A search among crystals that contain magnesium for a given minimum direct gap

Goal: find, among 17 crystals that contain magnesium, a crystal whose minimum direct gap is within 0.20 eV of 1.12 eV. The minimum direct gap of each candidate is calculated separately with HSE06@PBE in GPAW. The structures had been relaxed with PBEsol before these calculations.

Known values of mean atomic mass for all candidates:

| candidate | structure | mean atomic mass (u) |
|---|---|---|
| MgSiO3 | R-3 | 20.1 |
| MgAl2O4 | Cmcm | 20.3 |
| Mg3ZnSe4 | Cmmm | 56.8 |
| MgZnSeS | R3m | 50.2 |
| Li6MgBr8 | Fm-3m | 47.0 |
| Mg3HgSeS3 | P3m1 | 56.1 |
| Mg2GeSe2O2 | Cm | 44.5 |
| MgZn2CdSe4 | Amm2 | 72.9 |
| MgHgSe2 | R3m | 95.7 |
| BaLi2MgP2O8 | P-3m1 | 26.1 |
| SrMgSe2 | R-3m | 67.5 |
| Mg3Zn5SeS7 | P3m1 | 44.0 |
| Li6MgCl8 | Fm-3m | 23.3 |
| MgZn2SnO4 | Pm | 42.2 |
| KMgP | P4/nmm | 31.5 |
| MgZn2Te2Se | I-4m2 | 81.5 |
| NaLaMg4As4 | P2/m | 55.9 |

The search draws on a trend seen earlier for crystals that contain magnesium: a higher mean atomic mass mostly comes with a smaller minimum direct gap.

1. For Mg3Zn5SeS7, the first candidate, the minimum direct gap comes out at 2.84 eV.
2. The result exceeds the target. Moving to a higher mean atomic mass, we take Mg3ZnSe4 (56.8 u), which gives 1.51 eV.
3. Since the value is above the target, the next candidate has a higher mean atomic mass: SrMgSe2 at 67.5 u, giving 3.30 eV.
4. The result for SrMgSe2 moved away from the target, against the rule of thumb, so the mean atomic mass is not all that counts. The search continues. Since the value is above the target, the next candidate has a higher mean atomic mass: MgZn2Te2Se at 81.5 u, giving 2.31 eV.
5. Too high. Next is MgHgSe2, whose mean atomic mass is higher at 95.7 u. Result: 1.08 eV.

This is the crystal the search was looking for.